Locating the biaxial strain in the (0001) plane at which HfSiO4 (R-3m) attains a prescribed volume per atom

Calculations with PBE in VASP are used to determine the biaxial strain in the (0001) plane at which HfSiO4 (R-3m) attains a volume per atom of 23.59 Å³, to within 0.03 Å³. Only the settings -1.5, -0.75, 0, +0.75 and +1.5 % are open to calculation, which means that the value in question has to be located within this fixed set.

The search opens with a run at 0 %, which gives 23.32 Å³. It is known that stretching a crystal usually gives it more volume. With the current value too low, this fixes the side on which the search must continue, and the run with +0.75 % returned 23.46 Å³. Taking the last two results as lying on a straight line gives an estimate of about +1.45 % for the target. The closest setting available is +1.5 %, where the calculation gives 23.60 Å³. That is close enough to 23.59 Å³, so no further run is needed.

For reference, the table below lists every run discussed so far, arranged in the sequence in which each was made.

<table>
<tr><th>strain (%)</th><th>volume per atom (Å³)</th></tr>
<tr><td>0</td><td>23.32</td></tr>
<tr><td>0.75</td><td>23.46</td></tr>
<tr><td>1.5</td><td>23.60</td></tr>
</table>